Locating the biaxial strain in the (10-10) plane that yields a desired density for Ti3Al2W3C4 (P-3m1)

This section locates the biaxial strain in the (10-10) plane at which the calculated density of Ti3Al2W3C4 (P-3m1) equals 9.09 g/cm³, within 0.01 g/cm³. All runs use PBE in the unnamed plane-wave code. Runs can be carried out only at -2.25, -1.5, -0.75 and 0 %, with no intermediate settings.

A first calculation at -2.25 % returns 9.19 g/cm³. The value obtained so far is too high. It is known that stretching a crystal usually lowers its density, so the search moves to -0.75 % and obtains 9.00 g/cm³. A straight line through the last two runs reaches the target at about -1.46 %. The nearest available setting, -1.5 %, gives 9.09 g/cm³. No further adjustment is required, as this result meets the tolerance.

The table below summarizes every run in chronological order.

| strain (%) | density (g/cm³) |
|---|---|
| -2.25 | 9.19 |
| -0.75 | 9.00 |
| -1.5 | 9.09 |